**Finding the pressure that gives MgGeO3 (R32) a chosen volume per atom**

Our task is to find the pressure for which the volume per atom of MgGeO3 (R32) comes to 9.75 Å³, allowing a deviation of 0.02 Å³. The calculations are done with rigid-ion Morse in LAMMPS 22 Jul 2025. The available settings are 0, 2, 4 and 8 GPa. Any answer therefore has to be one of these values.

Our first calculation is at 0 GPa. The result is 9.79 Å³.

The result so far is too high. Since pressure lowers the volume per atom, the next setting should lie on the side that corrects this, so we ran 2 GPa, which gave 9.70 Å³. We were not able to reach the target within the tolerance. It lies between the results for 0 GPa and 2 GPa, two neighbouring settings, and no setting exists between them. The best we can report is 0 GPa, with 9.79 Å³. A linear estimate places the target of 9.75 Å³ at about 0.9 GPa.